## Picking out one of the crystals that contain antimony by its Fermi velocity

Using PBE in GPAW 26.7.0, we calculate the Fermi velocity of 10 crystals that contain antimony one at a time until one reaches 5.92 ×10⁵ m/s, within 0.30 ×10⁵ m/s.

Previous calculations supply the mean nearest-neighbour distance for all candidates, which the table shows.

| candidate | mean nearest-neighbour distance (Å) |
|---|---|
| InSb (rock salt) | 3.063 |
| PdPtSbAs (P3m1) | 2.693 |
| Ni3Sb (Cu3Au type) | 2.638 |
| ZnSiSb2 (R3m) | 2.608 |
| Al2SbP (P4/mmm) | 2.721 |
| In3Sb (Pmm2) | 3.255 |
| MnIrSb (half-Heusler) | 2.645 |
| GaAuPdSb (P3m1) | 2.699 |
| GeSb (rock salt) | 2.905 |
| TiSb (zinc blende) | 2.710 |

The choice follows a trend seen in earlier results for crystals that contain antimony. Those with a larger mean nearest-neighbour distance mostly have a higher Fermi velocity.

We begin the search with InSb and obtain 9.76 ×10⁵ m/s. Since the value lies above the target, we move to a smaller mean nearest-neighbour distance and take GeSb, at 2.905 Å. It yields 13.99 ×10⁵ m/s. Against the rule of thumb, GeSb leaves us further from the target, which shows the limits of the mean nearest-neighbour distance as a guide. Since the value lies above the target, we move to a smaller mean nearest-neighbour distance and take ZnSiSb2, at 2.608 Å. It yields 4.52 ×10⁵ m/s. A linear estimate from the last two results points to a mean nearest-neighbour distance of about 2.652 Å. We take MnIrSb, at 2.645 Å the closest remaining candidate, and obtain 4.11 ×10⁵ m/s. Contrary to the rule of thumb, MnIrSb takes us further from the target. Clearly, the mean nearest-neighbour distance is not all that counts. Since the value lies below the target, we move to a larger mean nearest-neighbour distance and take Al2SbP, at 2.721 Å. It yields 5.74 ×10⁵ m/s. With this crystal the search is complete after five runs, since it is the one we are looking for.